Goal: a mean nearest-neighbour distance of 1.9356 Å for Cr2O3 (R-3c), within 0.0010 Å, by choosing the biaxial strain in the (0001) plane. Method: PBEsol, run in GPAW. Only the settings -3, -2, -1 and 0 % are open to us.

The starting point is -3 %. There the value is 1.9223 Å. At this point the value is too low. A known fact helps here: stretching a crystal usually moves its atoms apart. It points the search toward -2 %. The value for -2 % is 1.9285 Å. A straight line through the last two runs reaches the target at about -0.9 %. The nearest available setting is -1 %. It gives 1.9350 Å. That result is close enough to the target of 1.9356 Å. The search stops here.